The aim is to find the share of Pb replaced by Sn at which SrPb3 (Cu3Au type) has a maximum zone-centre vibration frequency of 132.2 cm⁻¹, to within 1.0 cm⁻¹. Calculations use WC in SIESTA. The choice of setting is limited to 0, 33.3, 66.7 and 100 %.

The first run, at 0 %, gives 125.6 cm⁻¹. The search started at an end of the range. That result is too low. The remaining settings all lie on one side. We run 33.3 % next and obtain 132.3 cm⁻¹. The result meets the target of 132.2 cm⁻¹ within the tolerance. The search ends after two runs.